This search finds the pressure that brings the mean nearest-neighbour distance of ZrPbSeO2 (P4/mmm) to 2.35 Å, with a tolerance of 0.01 Å. All runs were done with PBEsol in ABINIT. For this question, the choice is limited to 0, 3, 6 and 12 GPa, since those are the only settings at which runs are possible.

At 0 GPa, the result is 2.37 Å. At this point the result is too high. It is known that pressure usually brings the atoms closer together. Following that, the next run uses 3 GPa, and the value there is 2.35 Å. That meets the target within the tolerance, which ends the search after two runs.